We calculate the density of 10 crystals that contain zinc one after the other with PET-OMAD-S in UPET 0.3.1, until a value lies within 0.1 g/cm³ of 4.1 g/cm³.

The mean atomic mass of each candidate is known in advance:

| candidate | mean atomic mass (u) |
|---|---|
| Zn4Te3Se (P-43m) | 90.41 |
| ZnCd7TeSe3S4 (Pm) | 84.06 |
| MgZn3S4 (P-43m) | 43.59 |
| LiZn (Pmma) | 36.16 |
| ZnCd3Pb2Se6 (P4/mmm) | 107.57 |
| Ca3Zn4As4 (Immm) | 61.95 |
| ZnCdTe2 (I-42d) | 108.25 |
| Sc2ZnSnN4 (Pm) | 41.25 |
| ZnHg2SeS2 (I-4m2) | 101.61 |
| MgZn (CsCl type) | 44.84 |

For crystals that contain zinc, earlier results indicate that the density is mostly higher where the mean atomic mass is higher. The choice of candidates follows this trend.

Candidate 1, Zn4Te3Se, yields 5.7 g/cm³.

That is too high, so a crystal with a lower mean atomic mass comes next: MgZn, with a mean atomic mass of 44.84 u. It gives 4.3 g/cm³.

A linear estimate from the last two results points to a mean atomic mass near 38.33 u. The closest remaining candidate is LiZn, at 36.16 u, with 4.2 g/cm³.

The search therefore ends: this is the crystal sought.